The aim is a crystal with a maximum zone-centre phonon frequency without LO shift of 429.9 cm⁻¹, within 20.0 cm⁻¹, chosen from 9 crystals of space group P6_3/mmc. Candidates are calculated one by one with SevenNet-l3i5 in SevenNet 0.13.0.

For each candidate the mean nearest-neighbour distance is already available from earlier calculations. I list them here.

\begin{tabular}{lr}
\hline
candidate & mean nearest-neighbour distance (Å) \\
\hline
MnSbO3 & 2.05 \\
NaLiTe2 & 3.01 \\
Ti3Al & 2.82 \\
C & 1.54 \\
GaBiO3 & 2.04 \\
Ti3In & 2.93 \\
LiNi2Si & 2.35 \\
LaAlSe3 & 2.61 \\
Ti3Ga & 2.81 \\
\hline
\end{tabular}

For crystals of space group P6_3/mmc, I know from earlier results that the maximum zone-centre phonon frequency without LO shift mostly falls as the mean nearest-neighbour distance rises. Where I need a lower maximum zone-centre phonon frequency without LO shift, I pick a candidate whose mean nearest-neighbour distance is larger.

Starting with NaLiTe2, I get 161.2 cm⁻¹.

Since the value lies below the target, I choose a crystal with a smaller mean nearest-neighbour distance. This is Ti3Ga (2.81 Å), which gives 254.0 cm⁻¹.

Drawing a straight line through the two latest points, I expect the target at a mean nearest-neighbour distance of about 2.43 Å. I take LiNi2Si, at 2.35 Å, the nearest one left, and obtain 439.1 cm⁻¹.

This is near enough to 429.9 cm⁻¹, and I take this crystal as the one sought.